For PtSn3P2 (P1), the aim is a density of 7.57 g/cm³, within 0.01 g/cm³, and the quantity to be varied is the biaxial strain in the (001) plane. The calculations were carried out at the PBEsol level in the unnamed plane-wave code. Calculations are, however, available only at -2.4, -1.6, -0.8 and 0 %, so the answer must be drawn from these settings alone.

Starting at 0 %, one obtains 7.52 g/cm³. It is known that stretching a crystal usually lowers its density. As the result obtained so far is too low, the search moves accordingly to -1.6 %, where the value is 7.64 g/cm³.

Drawing a straight line through the two most recent results, one expects the target at roughly -0.67 %. At -0.8 %, the nearest available setting, the value is 7.58 g/cm³. This falls within the tolerance, and the search concludes after three runs.